### Selecting one of the point defects in crystals that contain arsenic by its change in volume per atom

Among 13 point defects in crystals that contain arsenic, I searched for one whose change in volume per atom equals 1.361 % to within 0.090 %, using MACE-MPA-0 calculations in MACE, one candidate at a time. The distance to the site's neighbours of each candidate is known from earlier calculations and is listed below.

| candidate | crystal structure | defect | mean distance to neighbours (Å) |
|---|---|---|---|
| NbAs | I4_1md | Hf-doped, cell of 36 atoms | 2.66 |
| Al4As3P | Amm2 | Hg-doped, cell of 64 atoms | 2.63 |
| Ga2InAs2P | P3m1 | 12.5% Si | 2.40 |
| CdSnAs2 | I-42d | Sb-doped, cell of 32 atoms | 2.69 |
| AlGaAsN | P3m1 | 25% Zn | 1.99 |
| NbMoAs2 | P-3m1 | Ge-doped, cell of 32 atoms | 2.63 |
| Ca4As2O | I4/mmm | 10% Sn | 3.27 |
| AlInSbAs | R3m | Ge-doped, cell of 28 atoms | 2.60 |
| PdAs2 | Pa-3 | Sb-doped, cell of 24 atoms | 2.62 |
| Sc2ZrAs2Se2 | Pmmm | 12.5% Sn, +4.5% biaxial strain in the (010) plane | 2.83 |
| Al2SbAs | P3m1 | Te-doped, cell of 36 atoms | 2.76 |
| GaAs | wurtzite | Fe-doped, cell of 36 atoms | 2.41 |
| Al6SbAs4P | Cm | Ge-doped, cell of 24 atoms | 2.55 |

Earlier results for point defects in crystals that contain arsenic show that those with a larger distance to the site's neighbours mostly have a larger change in volume per atom. I used this to guide the choice of the next candidate. The first candidate is Fe-doped GaAs, whose change in volume per atom comes out as −0.618 %. To raise the result, I turned to Te-doped Al2SbAs, which has a larger distance to the site's neighbours of 2.76 Å. Its result is 1.309 %. The search therefore ends here, with this crystal as the one sought.